Solving for the strain along [0001] under uniaxial stress at which WS2 (R3m) reaches a target band gap

The question is at which strain along [0001] under uniaxial stress the band gap of WS2 (R3m) reaches 0.69 eV. A tolerance of 0.01 eV is allowed. Calculations with LDA in SIESTA 5.4.2 answer it. Only the following settings can be computed: -1.5, -1, -0.5 and 0 %.

A run at 0 % comes first. It returns 0.78 eV. An extreme setting was tried first. The value there is too high. Only one direction is left open. Setting −0.5 % is run next. It yields 0.75 eV. From the last two runs, a straight line gives about −1.50 %. We take −1.5 %, the nearest setting. It returns 0.70 eV. This matches the target of 0.69 eV within the tolerance. The search ends after three runs.